This section determines the biaxial strain in its plane that brings the electron affinity of Bi3SbTe6 (single layer) to 4.59 eV within 0.04 eV. The calculations use HSE06 in VASP. We take the crystal structures from relaxations carried out beforehand with PBEsol. The setting must come from the list -2.4, -1.2, 0, +1.2 and +2.4 %, as these are the only values at which a run is possible.

The first run, at 0 %, gives 4.22 eV.

The result lies below the target. Since a single run does not show the direction, we try +1.2 % next and obtain 4.42 eV.

A linear estimate from the last two runs places the target near +2.2 %. We run at +2.4 %, the closest available setting, and obtain 4.61 eV.

At +2.4 % the result, 4.61 eV, matches 4.59 eV within the tolerance. This ends the search.